### Screening crystals that contain cadmium for a given effective hole mass

The task is to find, among 11 crystals that contain cadmium, one whose effective hole mass is 1.134 mₑ to within 0.020 mₑ. Each candidate is calculated in turn with r2SCAN in VASP 6.6.1. For each candidate, the band gap is known from previous calculations. We list these values first.

```
candidate,structure,band gap (eV)
Cd2GeSnAsP3,P1,0.74
Mg3Zn2Cd4Se9,Cm,1.69
Zn3Cd3Te4SeS,P1,0.74
CdCu2GeSe2S2,C2,0.45
CdPb2S3,Immm,0.90
ZnCd6Hg3Te8Se2,C2,0.51
ZnCdHg2Te4,I-42m,0.37
CdPbSe2,P-4m2,1.06
CdAgAsS3,Cc,1.94
Cd3HgS4,Cm,1.06
MgZnCd2Hg2Te6,C2,0.84
```

Earlier results for crystals that contain cadmium show that those with a larger band gap mostly have a larger effective hole mass. We use this to guide the choice.

The search starts at CdPb2S3, and the effective hole mass we obtain is 0.299 mₑ. Since we are below the target, we move to a larger band gap. The candidate is CdAgAsS3 (1.94 eV), and it gives 1.130 mₑ. So this crystal fits the target within the tolerance, and we stop here.